Finding the pressure that gives Al (fcc) the wanted elastic constant C12

What we want is the pressure at which Al (fcc) has an elastic constant C12 of 74 GPa, give or take 2 GPa. To find it, we run PBEsol calculations in VASP 6.6.1. Here the choice is fixed in advance: a run is possible at 0, 3, 6 and 12 GPa and at no other setting.

We start at 0 GPa and get 64 GPa. Because the first run used an extreme setting and undershot, every remaining candidate lies on the same side. Next up is 3 GPa, and it comes out at 74 GPa. That is within the tolerance, so we stop.